The question was at which share of Ta replaced by Nb the lattice parameter b of Ta2O5 (Pmmn) reached 12.9146 Å, within 0.0050 Å. It was answered with PBEsol calculations in the unnamed code. Runs were available for 0, 25, 50, 75 and 100 %, and only for these.

The search began at 50 %, which gave 12.9415 Å. A second run was made at 25 %, because the value was too high and one run did not show the direction. This run gave 12.9674 Å. A straight line through the last two runs reached the target at about 76 %. The nearest available setting was 75 %, which gave 12.9171 Å. The search ended here, since the result was within the tolerance.